This section describes a search for the strain along [0001] under uniaxial stress that brings the volume per atom of AlN (P6_3/mmc) to 9.660 Å³, within a tolerance of 0.010 Å³. All runs used MACE-MPA-0+D3(BJ) in MACE 0.3.16. The setting can take only the values -2.4, -1.2, 0, +1.2 and +2.4 %, and no other values were available for the calculations.

At +2.4 %, the first calculation yields 9.800 Å³. At this point the value is too high. It is known that stretching a crystal usually gives it more volume. Following this, we chose +1.2 %, which gives 9.733 Å³.

The linear estimate based on the last two runs is about -0.1 %. At 0 %, the nearest setting available, the result is 9.667 Å³. This value is close enough to the target of 9.660 Å³, and no further runs are needed.

All of the runs described in this section are summarized below, in the sequence in which they were performed.

```
strain (%)  volume per atom (Å³)
2.4                        9.800
1.2                        9.733
0                          9.667
```